**Following the mean nearest-neighbour distance of AlP (zinc blende) as the strain along [001] under uniaxial stress changes, up to the target value**

For AlP (zinc blende), where does the mean nearest-neighbour distance hit 2.3847 Å, to within 0.0007 Å, as we vary the strain along [001] under uniaxial stress? We find out with LAK in VASP. We're limited here, because the only settings available for a run are -1.5, 0, +1.5 and +3 %.

Our opening run at 0 % yields 2.3803 Å. The value so far is too low, and since stretching a crystal usually moves its atoms apart, the next setting to try is +3 %, which gives 2.3904 Å. A straight line through the last two runs reaches the target at about +1.3 %. The nearest setting we can use is +1.5 %, and it gives 2.3851 Å. That is close enough, and with three runs made the search is finished.